Question: which of 13 crystals that contain palladium has a mean nearest-neighbour distance of 2.8054 Å, within 0.0300 Å? The mean nearest-neighbour distance is calculated one candidate at a time with revPBE in SIESTA. Candidates with their known mean atomic mass:

| candidate | structure | mean atomic mass (u) |
|---|---|---|
| MgPd3 | Cu3Au type | 85.89 |
| Pd2Ge | P6_3/mmc | 95.16 |
| Co3PdSi2Ge2 | Pm | 60.58 |
| SrPdF4 | I4/mcm | 45.01 |
| PdPt | I4_1/amd | 150.75 |
| PdPtSi2 | Pmn2_1 | 89.42 |
| Ni3PdSi3Ge | Pm | 54.92 |
| LiPd3 | Cu3Au type | 81.55 |
| TiPdSi | F222 | 60.79 |
| PdPbF4 | I4/mcm | 64.94 |
| PdPt2RuSi4 | Pm | 88.75 |
| Sr2ZnPdSi6 | Cm | 51.55 |
| Al2AgPd | Heusler | 67.06 |

For crystals that contain palladium, earlier results link mean atomic mass and mean nearest-neighbour distance: where the mean atomic mass is higher, the mean nearest-neighbour distance is mostly larger as well. This sets the order of the search. Ni3PdSi3Ge is calculated first and gives 2.3630 Å. Too low. Pd2Ge, whose mean atomic mass is 95.16 u, is higher in mean atomic mass and gives 2.6350 Å. Too low, so a crystal with a higher mean atomic mass is next: PdPt (mean atomic mass 150.75 u). It gives 2.7978 Å. That is within the tolerance around the target of 2.8054 Å, so this crystal is the answer. The search took three runs.